Our target is a lattice parameter c of 4.0771 Å for ThAlRh (P-62m), within 0.0030 Å, and the setting to vary is the share of Al replaced by Ga. Each run is a PBEsol calculation in the unnamed plane-wave code. The choice is limited, as the calculations can be carried out only at 0, 33.3, 66.7 and 100 %.

Starting at 0 %, we obtain 4.1380 Å. The search began at an extreme setting, and the result came out too high. That leaves settings on one side only. Trying 33.3 % next gives 4.1226 Å. The change was in the right direction, though too small. Pushing on to 66.7 % gives 4.1020 Å. That moved in the right direction but fell short, so we go further, to 100 %, and get 4.0765 Å. That is within the tolerance, so the search stops here.

Here, for completeness, are all the calculations in the order they were done.

| share replaced (%) | c (Å) |
|---|---|
| 0 | 4.1380 |
| 33.3 | 4.1226 |
| 66.7 | 4.1020 |
| 100 | 4.0765 |